There are 15 crystals that contain mercury to choose from. We want one with a maximum zone-centre phonon frequency without LO shift of 321 cm⁻¹, give or take 10 cm⁻¹. We calculate one candidate at a time with SevenNet-l3i5 in SevenNet 0.13.0.

Below is the mean nearest-neighbour distance of each candidate. These numbers are from earlier calculations.

```
candidate	mean nearest-neighbour distance (Å)
CdHg4Te5 (Imm2)	2.8776
RbHg2BO3F2 (R32)	1.9216
NaNdMgHg (F-43m)	3.2792
Mg2HgTe2Se (P3m1)	2.7335
Mn2Ni4HgSi (R-3m)	2.4189
CdHgS2 (P3m1)	2.5826
Hg4SeS3 (C2/m)	2.7669
Cd2HgSe2S (I-4m2)	2.6427
AuHgPb8 (C222)	3.0300
Hg7SeS6 (R3m)	2.6080
MgHg2S3 (P3m1)	2.5341
Cu2HgSiTeSeS2 (Cm)	2.3320
AuHgSn8 (C222)	2.9211
Ca3Hg2 (P4/mbm)	3.2385
Be4HgTe5 (I-4m2)	2.5054
```

For crystals that contain mercury, earlier results show that the mean nearest-neighbour distance and the maximum zone-centre phonon frequency without LO shift mostly move in opposite ways. So a larger mean nearest-neighbour distance points to a lower maximum zone-centre phonon frequency without LO shift. I chose candidates with this in mind.

The first candidate is Hg4SeS3. Its maximum zone-centre phonon frequency without LO shift comes out as 214 cm⁻¹. That value is too low. We move to a smaller mean nearest-neighbour distance and take Cd2HgSe2S, whose mean nearest-neighbour distance is 2.6427 Å. The result is 232 cm⁻¹. We draw a straight line through the last two results. It meets the target at a mean nearest-neighbour distance of about 2.0286 Å. The nearest remaining crystal is RbHg2BO3F2 (1.9216 Å). Its result is 1196 cm⁻¹. The last two results give a linear estimate of about 2.5761 Å for the mean nearest-neighbour distance. Among those left, CdHgS2 is nearest, at 2.5826 Å. It gives 271 cm⁻¹. A linear estimate from the last two results gives a mean nearest-neighbour distance of about 2.5469 Å. MgHg2S3 is the closest of the remaining candidates, with 2.5341 Å. It gives 325 cm⁻¹. This result is within the tolerance, so the search is over. This is the crystal we wanted.